At what share of Cd replaced by Zn does the lattice parameter b of K2Cd2O3 (P2_1/c) come to 6.44 Å, give or take 0.02 Å? This search answers the question with MACE-MPA-0 calculations run in MACE. Runs are available at 0, 25, 75 and 100 % and at no other settings.

We begin at 0 % and obtain 6.74 Å.

With the first run at a limit of the range and its value too high, the remaining choices all lie on one side. The run at 75 % yields 6.43 Å. The result is close enough to the target of 6.44 Å, and no further runs are needed.